# Finding a suitable minimum direct gap among crystals that contain gallium

The task is to find, among 13 crystals that contain gallium, a crystal whose minimum direct gap is 0.57 eV, to within 0.09 eV. Each candidate is calculated in turn with G0W0@PBE in VASP. These calculations start from structures that had been relaxed with PBE+D3(BJ), not with the method used for the values themselves.

The mean atomic mass is already known for every candidate and is listed in the table below.

| candidate | structure | mean atomic mass (u) |
|---|---|---|
| Ga4Te2SeS | P3m1 | 80.6 |
| Ga4Se3S | R3m | 68.5 |
| Ga2TeSe | P-3m1 | 86.5 |
| GaInS2 | R3m | 62.2 |
| Ga4Se3S | Pm | 68.5 |
| GaIn3S4 | P3m1 | 67.8 |
| LiGaBr4 | Cmmm | 66.0 |
| Ga2SeS | P3m1 | 62.6 |
| GaInSe2 | R3m | 85.6 |
| GaIn3TeSe3 | P3m1 | 97.3 |
| Ga4Te3S | P3m1 | 86.7 |
| GaN | P6_3mc | 41.9 |
| AlGaSeS | P3m1 | 51.9 |

Earlier results for crystals that contain gallium show that those with a higher mean atomic mass mostly have a smaller minimum direct gap, and this guides the choice of candidates. First we calculate GaInSe2 and obtain 1.11 eV. This is above the target. A higher mean atomic mass should help. Ga4Te3S has a mean atomic mass of 86.7 u, and its result is 0.70 eV. Too high. GaIn3TeSe3, with a higher mean atomic mass of 97.3 u, comes next. It yields 0.54 eV. Since the result lies within the tolerance of the target, this is the crystal we were searching for.